### Searching crystals that contain silver for a given formation energy

The aim is a crystal with a formation energy of -0.5357 eV/atom, within 0.0200 eV/atom, chosen from 8 crystals that contain silver. Candidates are calculated one by one with PET-OMAD-S in UPET.

The table below lists the volume per atom of every candidate, taken from earlier calculations.

| candidate | structure | volume per atom (Å³) |
|---|---|---|
| Al2Cu5Ag | R-3m | 12.74 |
| Li2AgSn | Heusler | 16.41 |
| InCuAgPd | P3m1 | 16.16 |
| Nb3Ag2TeS6 | Amm2 | 19.04 |
| Mg2AlAgTe4 | I-42m | 31.65 |
| AgW | Pmma | 15.98 |
| TaAgAs2 | R-3m | 17.95 |
| BaSrAg4As4 | I4_1/amd | 22.14 |

For crystals that contain silver, I know from earlier results that the formation energy mostly falls as the volume per atom rises. Where I need a lower formation energy, I pick a candidate whose volume per atom is larger. To begin, I calculate TaAgAs2 and obtain a formation energy of -0.0450 eV/atom. That is too high, so I turn to a crystal with a larger volume per atom: BaSrAg4As4, at 22.14 Å³. It gives -0.4709 eV/atom. Too high, then. I move to Mg2AlAgTe4, whose volume per atom is larger at 31.65 Å³, and get -0.5488 eV/atom. The result lies within the tolerance of the target, which makes this the crystal I wanted.